Search over biaxial strain in the (0001) plane for a chosen minimum direct gap of MgCdTe2 (P3m1)

Using HSE06@PBE in GPAW 26.7.0, I searched for the biaxial strain in the (0001) plane at which MgCdTe2 (P3m1) has a minimum direct gap of 2.138 eV, to within 0.003 eV. Before these calculations I relaxed the structures with PBEsol. The available runs cover -1.6, -0.8, 0, +0.8 and +1.6 % and nothing in between.

My first calculation is at 0 %. It gives 2.111 eV. The value is too low. With a single run I cannot tell the direction, so I make a second run at +1.6 %, which gives 1.996 eV.

The last step went the wrong way, so I try -0.8 %, on the other side. It gives 2.132 eV. I go further in the same direction, to -1.6 %, and obtain 2.140 eV. This result meets the target within the tolerance, and four runs were enough.